Task: tune the pressure until VInSnC (P3m1) has a Fermi velocity of 2.61 ×10⁵ m/s, within 0.02 ×10⁵ m/s. All runs are PBEsol in GPAW. The crystal structures were relaxed beforehand with PBE. The available settings are limited to 0, 0.5, 1 and 1.5 GPa, and the answer must be sought among these.

We started at 1.5 GPa and got 2.57 ×10⁵ m/s. First run was at the edge of the available settings, and the value fell short. That leaves only settings on one side to try. Running 1 GPa next: 2.66 ×10⁵ m/s. Neither 1 GPa nor 1.5 GPa gets within the tolerance of the target, although 2.61 ×10⁵ m/s lies between their results and the two settings are neighbours. The nearer one is 1.5 GPa, with 2.57 ×10⁵ m/s. A straight line through both results crosses 2.61 ×10⁵ m/s at about 1.28 GPa.